### Finding the pressure that gives Nb2C (CdI2 type) a chosen lattice parameter a

We want the lattice parameter a of Nb2C (CdI2 type) to come to 3.0957 Å, give or take 0.0030 Å, by changing the pressure. Each run is a calculation with PET-OMAD-S in UPET. Only the following settings are available for runs: 0, 3, 6 and 12 GPa.

We begin at 0 GPa and obtain 3.1105 Å. The value so far is too high. Since pressure usually shortens the lattice parameters, the next setting should be 3 GPa. The run at 3 GPa gives 3.0944 Å. We have reached the target of 3.0957 Å within the tolerance, which ends the search.